Aim: among 12 films that contain iron, find one with a maximum atomic spin moment of 3.34 μB, within 0.04 μB. Candidates are calculated one by one with revPBE in SIESTA. Structures come from an earlier relaxation with PBEsol. The table lists the density of states near the Fermi level of each candidate, as known from earlier calculations.

```
candidate,crystal structure,film,DOS within 0.2 eV of the Fermi level (states/eV per atom)
FeNi3(111),–,"8 Å, Ni at the surface",0.78
Fe2CoPd(110),P4/mmm,5.7 Å,0.65
SrFe2O3(100),Cmmm,7.7 Å,0.64
Mg3Fe3Br2F10(100),–,"10 Å, Br at the surface",0.56
FeCo4(110),I4/mmm,6.9 Å,1.07
Fe2Ni3Pt3(111),–,"8 Å, Pt at the surface",0.72
Fe2Co3Ni3(111),–,"8 Å, Co at the surface",0.93
FePd3(111),Cu3Au type,8.8 Å,0.77
Fe9Pt5Ru6(111),–,"11 Å, Ru at the surface",1.32
FeCoNi(100),I4mm,4.9 Å,1.18
Fe3Ni(111),Cu3Au type,4.1 Å,1.03
FeCoO2(110),P4/mmm,4.2 Å,0.51
```

The choice is guided by earlier results for films that contain iron: a higher density of states near the Fermi level has mostly come with a smaller maximum atomic spin moment.

Starting with Fe2CoPd(110), the calculated maximum atomic spin moment is 3.04 μB.

To go up, the next choice is FeCoO2(110), whose density of states near the Fermi level of 0.51 states/eV per atom is lower. It gives 3.70 μB.

A straight line through the two latest results reaches the target at a density of states near the Fermi level of about 0.59 states/eV per atom. Next is Mg3Fe3Br2F10(100), the closest left at 0.56 states/eV per atom, giving 3.62 μB.

This is too high. The next candidate should have a higher density of states near the Fermi level. SrFe2O3(100), at 0.64 states/eV per atom, gives 3.36 μB.

With this result the search has found its crystal, after four runs.